## Adjusting share of In replaced by Ga to reach a specified longitudinal speed of sound in InP (zinc blende)

Which share of In replaced by Ga gives InP (zinc blende) a longitudinal speed of sound of 6.095 km/s, to within 0.070 km/s? This is determined by calculations with PBE in VASP 6.6.1. Runs are possible at 0, 25, 50, 75 and 100 % only.

Run 1, at 25 %: 4.946 km/s. Since one run cannot show the direction, and the value is below the target, the next run is at 75 %. It yields 5.573 km/s.

The change was in the right direction but too small. A run further on, at 100 %, yields 6.065 km/s. This matches the target within tolerance. Three runs in total.